### Choosing the pressure for a set volume per atom in Ge2Sn4Te3Se3 (P2/m)

At which pressure does the volume per atom of Ge2Sn4Te3Se3 (P2/m) reach 24.750 Å³, within 0.200 Å³? Calculations with PET-MAD-S 1.6 in UPET 0.3.1 answer this. Results can be obtained at 0, 2, 4 and 8 GPa only.

At 0 GPa, the first calculation gives 28.209 Å³. So far the value is too high. It is known that pressure lowers the volume per atom. This points to 2 GPa as the next setting. The result is 27.090 Å³.

A linear estimate from the last two runs puts the target at about 6.2 GPa. The closest setting on offer is 8 GPa. It gives 24.730 Å³. This is within the tolerance. The search ends.